### Target surface energy within a set of films with (001) faces

We look for a crystal among 12 films with (001) faces with a surface energy of 1.360 J/m², to within 0.040 J/m². Each run covers one candidate, with rigid-ion Morse in LAMMPS.

The mean nearest-neighbour distance of each candidate is known from earlier calculations:

| candidate | crystal structure | film | mean nearest-neighbour distance (Å) |
|---|---|---|---|
| ZnGeO3(001) | Pnma | 10.0 Å | 1.886 |
| SrZrO3(001) | Pnma | 11.7 Å | 2.162 |
| ZrGeO4(001) | I4_1/a | 8.0 Å | 1.806 |
| Sc2SnO5(001) | Cmcm | 10.4 Å | 2.006 |
| SrO(001) | rock salt | 7.8 Å | 2.573 |
| CaO(001) | rock salt | 9.7 Å | 2.387 |
| ZrO2(001) | I4_1/amd | 10.7 Å | 2.088 |
| LiScO2(001) | P4_12_12 | 4.9 Å | 1.977 |
| Mg2ZnO3(001) | C2/m | 5.7 Å | 1.992 |
| LiFeO2(001) | I4_1/amd | 4.1 Å | 2.003 |
| MgZnO2(001) | I4_1/amd | 10.6 Å | 2.083 |
| SrMgO2(001) | Pnma | 11.4 Å | 2.097 |

Earlier results for films with (001) faces show that those with a larger mean nearest-neighbour distance mostly have a lower surface energy. This guides the choice.

We start with MgZnO2(001). Its surface energy comes out as 1.065 J/m². The value falls short, so we choose a smaller mean nearest-neighbour distance. LiScO2(001), with 1.977 Å, gives 1.324 J/m². This crystal is therefore the one looked for. Search complete after two runs.